Using SevenNet-l3i5 in SevenNet 0.13.0, we look for the biaxial strain in the (0001) plane that brings the strain normal to the plane of Si4SnC5 (R3m) to -0.20 %, with a tolerance of 0.05 %. The available settings are limited to -1, -0.5, +0.5 and +1 %.

At -0.5 %, the first calculation yields 0.24 %.

Our current value is too high, and a crystal that is stretched in a plane usually gets thinner across it. The search therefore moves to +0.5 %, which gives -0.23 %. This is close enough to the target, and no further runs are needed.